At what biaxial strain in the (001) plane does TiNbCo6 (P4/mmm) have a density of 8.85 g/cm³, within 0.01 g/cm³? PET-OMat-S runs in UPET are used to find out. The available settings are -1.5, -0.75, 0, +0.75 and +1.5 %, and nothing in between can be run.

Run one: 0 %, giving 8.73 g/cm³.

The value so far is too low. Since stretching a crystal usually lowers its density, the next setting is -1.5 %. It gives 8.84 g/cm³.

Close enough to 8.85 g/cm³. The search stops after two runs.